What we set out to find was the pressure that brought the density of ZnAl2O4 (spinel) to 4.71 g/cm³ within 0.01 g/cm³, using PBEsol calculations in Quantum ESPRESSO 7.5. Only the settings 0, 3, 6 and 12 GPa are admissible for the calculations.

We started at 0 GPa and got 4.59 g/cm³. At this point the value was too low. We knew that pressure raises the density, so we moved to 3 GPa, which gave 4.65 g/cm³. A straight line through the last two runs reached the target at about 6.0 GPa. The nearest setting available was 6 GPa, and it gave 4.71 g/cm³. That was within the tolerance, so we stopped there.

The table below lists every run described above, in the order they were made.

| pressure (GPa) | density (g/cm³) |
|---|---|
| 0 | 4.59 |
| 3 | 4.65 |
| 6 | 4.71 |